**Searching among crystals that contain lanthanum for a given formation energy**

Among 10 crystals that contain lanthanum, we seek one whose formation energy is -2.829 eV/atom, to within 0.100 eV/atom. Each candidate is calculated in turn with PBE, using VASP.

The volume per atom of each candidate is known from earlier calculations and is listed in the following table.

| candidate | structure | volume per atom (Å³) |
|---|---|---|
| La2MoSbSe2 | P-4m2 | 26.54 |
| LaTaFe4Si4 | C2/m | 14.43 |
| LaVCuGe | Pnma | 20.50 |
| LaAgTeSe | P2_1/c | 27.15 |
| LaYScAlO6 | R3 | 12.04 |
| NaLaHfTiO6 | F-43m | 12.81 |
| La2Al8Ru | P4/mmm | 20.49 |
| LaRu2SbO6 | R3 | 12.42 |
| La2Mn2In | P4/mbm | 24.84 |
| LaMn2Os2B4 | P4_2 | 12.11 |

Among crystals that contain lanthanum, a larger volume per atom has mostly gone together with a higher formation energy in earlier results. We use this tendency to choose among the candidates.

1. Starting with LaVCuGe, we obtain -0.087 eV/atom.
2. Since the value is too high, the next candidate should have a smaller volume per atom. We choose LaYScAlO6 (12.04 Å³), which gives -3.394 eV/atom.
3. A linear estimate from the last two results places the target near a volume per atom of 13.49 Å³. The closest remaining candidate is NaLaHfTiO6, with 12.81 Å³. It yields -3.103 eV/atom.
4. The result falls short of the target. We therefore turn to LaTaFe4Si4, whose volume per atom is larger at 14.43 Å³, and obtain -0.427 eV/atom.

Let us summarize the search. Following its rule and the results gathered, one expects the desired crystal to have a volume per atom no lower than 12.81 Å³ and no higher than 14.43 Å³. Inspection of the remaining candidates shows that none has a volume per atom in this interval, so the search yields no crystal. For comparison, NaLaHfTiO6 gave the closest value, -3.103 eV/atom, over the four runs carried out.